Which of the films with (110) faces has the wanted ionisation energy

Problem: which of 12 films with (110) faces has an ionisation energy of 7.418 eV, within 0.200 eV? The ionisation energy is calculated with HSE06 in VASP 6.6.1, one candidate at a time. All structures come from an earlier relaxation with PBE, a different method. For each candidate, earlier calculations provide the band gap:

<table>
<tr><th>candidate</th><th>crystal structure</th><th>film</th><th>band gap (eV)</th></tr>
<tr><td>SiS2(110)</td><td>–</td><td>14 Å, S at the surface</td><td>3.539</td></tr>
<tr><td>HfC(110)</td><td>zinc blende</td><td>3.6 Å</td><td>1.292</td></tr>
<tr><td>SiGe(110)</td><td>zinc blende</td><td>5.9 Å, H-capped</td><td>2.295</td></tr>
<tr><td>ScAuSn(110)</td><td>half-Heusler</td><td>9.2 Å</td><td>0.178</td></tr>
<tr><td>YScN2(110)</td><td>P4/mmm</td><td>9.5 Å</td><td>1.138</td></tr>
<tr><td>InN(110)</td><td>zinc blende</td><td>7.1 Å</td><td>1.311</td></tr>
<tr><td>AlHO2(110)</td><td>Pnma</td><td>4.1 Å</td><td>5.618</td></tr>
<tr><td>CsH(110)</td><td>CsCl type</td><td>10.9 Å</td><td>2.664</td></tr>
<tr><td>GaSb(110)</td><td>zinc blende</td><td>8.8 Å</td><td>1.151</td></tr>
<tr><td>ZnSe2(110)</td><td>Pa-3</td><td>6.7 Å</td><td>1.645</td></tr>
<tr><td>Sn4PbTe5(110)</td><td>I4/mmm</td><td>6.4 Å</td><td>1.101</td></tr>
<tr><td>In2SbP(110)</td><td>–</td><td>8 Å, Sb at the surface</td><td>1.262</td></tr>
</table>

To choose the next candidate, use the trend seen earlier for films with (110) faces: those with a larger band gap mostly have a higher ionisation energy. For ZnSe2(110), the first candidate, the calculation gives 5.642 eV. That is too low, so a crystal with a larger band gap comes next: CsH(110), with a band gap of 2.664 eV. It gives 3.459 eV. The rule of thumb fails for CsH(110), whose result moved away from the target. Since band gap does not settle it alone, the search goes on. To bring the value up, AlHO2(110) is taken next, since its band gap is larger (5.618 eV). The result is 7.830 eV. Too high. Next is SiS2(110), chosen for its smaller band gap of 3.539 eV, and it gives 7.516 eV. Match found. The search is complete after four runs.